In this exercise we ask at which biaxial strain in the (001) plane the mean nearest-neighbour distance of NaNiO2 (C2/m) reaches 2.0040 Å, within 0.0010 Å. We answer it with r2SCAN calculations in VASP 6.6.1. Keep in mind that results can be obtained for -1.5, -0.75, 0, +0.75 and +1.5 % only, so those are the settings we can check.

At +0.75 %, the first calculation gives 2.0063 Å.

The current value is too high, and stretching a crystal usually moves its atoms apart. Both together point to 0 % as the next setting. Running it gives 2.0012 Å.

The target of 2.0040 Å lies between the results for 0 % and +0.75 %, which are neighbours among the available settings, but neither result is within the tolerance. The closest is +0.75 %, with 2.0063 Å. A straight line between the two results would reach the target at about +0.41 %.